### A crystal with the target effective electron mass among crystals with the cubic perovskite structure

Among 9 crystals with the cubic perovskite structure, I searched for one with an effective electron mass of 0.41 mₑ, to within 0.01 mₑ, calculating candidates one by one with PBE in GPAW 26.7.0. The crystal structures were relaxed beforehand with PBEsol, not with the method used here. The band gap of each candidate is known from earlier calculations:

```
candidate  band gap (eV)
CaSnO3             1.810
CsCdF3             3.345
SnPbO3             1.520
CsSrF3             6.471
CsPbF3             2.659
CsCaF3             7.289
MgSnO3             1.004
CsSnF3             1.429
SrSnO3             1.452
```

In earlier results for crystals with the cubic perovskite structure, the band gap and the effective electron mass mostly rise together, with a larger band gap usually meaning a larger effective electron mass. This guides my choice. For SnPbO3, the first candidate, I get 0.25 mₑ. That is too low, so I take a crystal with a larger band gap: CsSrF3, with 6.471 eV. It gives 0.46 mₑ. That is too high, so I take a crystal with a smaller band gap: CsCdF3, with 3.345 eV. It gives 0.41 mₑ. That matches the target of 0.41 mₑ, so the search ends here after three runs.